We search among 12 crystals of two elements for one with a band gap of 0.6 eV within 0.1 eV, computing one candidate at a time with LDA in FLEUR. The crystal structures stem from an earlier relaxation with HSE06.

The mean atomic mass is already known for every candidate. The table lists it:

| candidate | mean atomic mass (u) |
|---|---|
| WO3 (P6/mmm) | 58.0 |
| In2O3 (R-3c) | 55.5 |
| MgO (wurtzite) | 20.2 |
| ZrO2 (I4_1/amd) | 41.1 |
| PbS (rock salt) | 119.6 |
| CeO2 (fluorite) | 57.4 |
| GaP (zinc blende) | 50.3 |
| AlN (wurtzite) | 20.5 |
| HfO2 (P4_2/nmc) | 70.2 |
| ZnS (wurtzite) | 48.7 |
| PbTe (rock salt) | 167.4 |
| SnS2 (Fd-3m) | 60.9 |

Among crystals of two elements, a higher mean atomic mass has mostly gone together with a smaller band gap in earlier results, and the search makes use of this.

The first candidate is In2O3, and its band gap comes out as 1.1 eV.

To lower the result, we pick SnS2, whose mean atomic mass is higher at 60.9 u. The calculation gives 1.1 eV.

The result lies above the target. We move to a higher mean atomic mass and choose HfO2 (70.2 u), which yields 4.5 eV.

For HfO2 the value moves the wrong way. The mean atomic mass guides the search only in part, and we continue. Since the result is too high, we go to a higher mean atomic mass: PbTe, at 167.4 u, gives 0.7 eV.

This crystal matches the target of 0.6 eV, and the search stops after four runs.